### Crystals that contain tin: search for a set effective electron mass

This search looked for a crystal among 11 crystals that contain tin whose effective electron mass came to 0.65 mₑ within 0.03 mₑ, calculating each candidate in turn with PBE in CP2K. Earlier calculations had already given the band gap of every candidate. These values were as follows.

\begin{tabular}{lr}
\hline
candidate & band gap (eV) \\
\hline
Ba3Ti2SnO9 (Cm) & 2.50 \\
Hf2TiSnPb4O12 (Imm2) & 2.31 \\
SiSn3O8 (P2) & 0.99 \\
SnSiO4 (Ima2) & 2.25 \\
La2SnPbO6 (R-3) & 2.56 \\
Mg3Sn3Se2S4 (P2/c) & 0.77 \\
Si4GeSnO12 (C222) & 3.50 \\
Hf2Ge3SnN8 (Pm) & 1.02 \\
ZrTiSn2O6 (P4mm) & 1.61 \\
MgSi2SnO7 (C2) & 3.00 \\
Li2ZnSnS4 (Pmn2\_1) & 1.77 \\
\hline
\end{tabular}

For crystals that contain tin, earlier results showed that the effective electron mass was mostly larger where the band gap was larger. The search made use of this.

La2SnPbO6 was calculated first and gave 1.05 mₑ. A result that high called for a smaller band gap. The next candidate, Li2ZnSnS4, with a band gap of 1.77 eV, gave 0.28 mₑ. A linear estimate through the last two results suggested a band gap near 2.15 eV. The nearest remaining candidate, SnSiO4 at 2.25 eV, yielded 0.76 mₑ. After three runs, the search was closed with no crystal found. The guiding rule and the earlier results placed the band gap of the wanted crystal between 1.77 eV and 2.25 eV. No candidate left to try lay in this interval. The nearest value obtained was 0.76 mₑ, for SnSiO4.